The aim is to find the pressure at which the maximum zone-centre phonon frequency without LO shift of CaZrO3 (cubic perovskite) reaches 621 cm⁻¹, within 2 cm⁻¹. This is determined by calculations with PBEsol in Quantum ESPRESSO 7.5. The set of admissible settings is restricted to 0, 1.5, 3 and 4.5 GPa.

Starting at 0 GPa, the value obtained is 609 cm⁻¹.

With the first run placed at the limit of the range and its value below the target, the choice of direction is fixed. The workflow proceeds to 1.5 GPa, for which the result is 622 cm⁻¹.

The deviation from 621 cm⁻¹ is within the tolerance. The search is therefore complete after two runs.